Which strain along [010] under uniaxial stress brings the uniaxial stress of Nb2C (Pnma) to −3.925 GPa, within 0.400 GPa? MACE-MPA-0 calculations in MACE are made at several settings to find out. Runs are available only at -1.6, -0.8, +0.8 and +1.6 %.

Starting at −0.8 % gives a value of −1.876 GPa.

It is known that more stretching needs more tensile stress. The value so far being too high, −1.6 % was chosen next and gave −3.850 GPa. This meets the target of −3.925 GPa within the tolerance, and the search stops after two runs.